### Identifying a crystal with a required ionisation energy among sheets that contain platinum

The aim of this search is to identify, among 13 sheets that contain platinum, one whose ionisation energy equals 7.18 eV to within 0.06 eV. Each candidate was calculated individually with VASP at the rev-vdW-DF2 level.

Each candidate's mean nearest-neighbour distance is already known from earlier calculations, and the values are tabulated as follows.

| candidate | form | mean nearest-neighbour distance (Å) |
|---|---|---|
| NiPtO4 | 2 layers | 1.924 |
| Pt2SnS6 | single layer | 2.415 |
| PtSnS4 | single layer | 2.434 |
| Pt2Se3S | single layer | 2.465 |
| MnPtS4 | single layer | 2.351 |
| PtO2 | 2 layers | 2.046 |
| PtSnSe2S2 | single layer | 2.487 |
| PtSeS | single layer | 2.449 |
| PtSnSe3S | 2 layers | 2.514 |
| PdPt3S8 | 2 layers | 2.395 |
| PdPtSe2S2 | single layer | 2.305 |
| PtSn2S6 | single layer | 2.477 |
| PtS2 | single layer | 2.397 |

Among sheets that contain platinum, a larger mean nearest-neighbour distance has in earlier results mostly gone with a lower ionisation energy. The selection of candidates was guided accordingly.

1. The first candidate is PtS2, for which the ionisation energy comes out at 6.56 eV.
2. The result is under the target, so we moved to PdPtSe2S2, a crystal with a smaller mean nearest-neighbour distance (2.305 Å). Its value is 5.44 eV.
3. The calculation for PdPtSe2S2 runs counter to the rule of thumb, indicating that factors other than the mean nearest-neighbour distance also play a role. Since the result is too low, a candidate with a smaller mean nearest-neighbour distance was selected, namely NiPtO4 (1.924 Å), which gives 7.54 eV.
4. From the last two results, a linear estimate gives a mean nearest-neighbour distance of approximately 1.989 Å. Among the candidates not yet calculated, PtO2 (2.046 Å) is nearest, and its value is 7.20 eV.

This crystal is therefore the one sought, and the search ends here.